**Locating a crystal with a given density among crystals that contain silver**

Using PBEsol in GPAW, we calculate the density of 10 crystals that contain silver one at a time until one comes to 9.43 g/cm³, within 0.20 g/cm³. The mean atomic mass is already known for every candidate and is listed below.

| candidate | structure | mean atomic mass (u) |
|---|---|---|
| Ag2HgGe | F-43m | 122 |
| InAg5AsO6 | P312 | 63 |
| YTaGa3Ag3 | P-4m2 | 100 |
| CuAg2AsS4 | I-4 | 60 |
| AgBr | zinc blende | 94 |
| NiCuAg | Cmcm | 77 |
| GaAg6Sn | Pmm2 | 104 |
| In5AgSe8 | F-43m | 94 |
| In2CuAgS4 | Ama2 | 66 |
| Co2Ag | P4/mmm | 75 |

Among crystals that contain silver, a higher mean atomic mass has mostly gone together with a higher density in earlier results, and we use this to choose.

1. We calculate AgBr first and obtain 5.36 g/cm³.
2. Since this falls short, we choose a candidate with a higher mean atomic mass, namely GaAg6Sn (104 u). Its result is 10.04 g/cm³.
3. From a straight line through the last two results, the target should lie at a mean atomic mass of about 103 u. Among the remaining crystals, YTaGa3Ag3 is closest with 100 u. Its result is 9.32 g/cm³.

The search is therefore over: this crystal meets the requirement.